At which biaxial strain in the (001) plane does the volume per atom of AlIn6Sb3As4 (Imm2) come to 30.394 Å³, within 0.020 Å³? Calculations with SevenNet-l3i5+D3(BJ), run in SevenNet, are used to answer this. Runs can be performed at the following settings only: -1, -0.5, 0, +0.5 and +1 %.

At +0.5 %, the first result is 30.516 Å³. So far the result is too high. It is known that stretching a crystal usually gives it more volume. The next setting was therefore 0 %, which gave 30.397 Å³. This is close enough to the target. The search was completed in two runs.